The task was to find the strain along [11-20] under uniaxial stress that brought the transverse strain of Ti3V2CN4 (R-3m) to -0.316 %, within 0.060 %. Calculations were done with LDA in VASP. The search was limited to the settings for which runs were possible, namely -2.4, -1.2, +1.2 and +2.4 %.

We started at -2.4 %, which gave 0.608 %. +1.2 % came next and gave -0.299 %. It was chosen because the value had been too high and a crystal that is stretched in one direction usually shrinks across it. This was within the tolerance, and the search ended after two runs.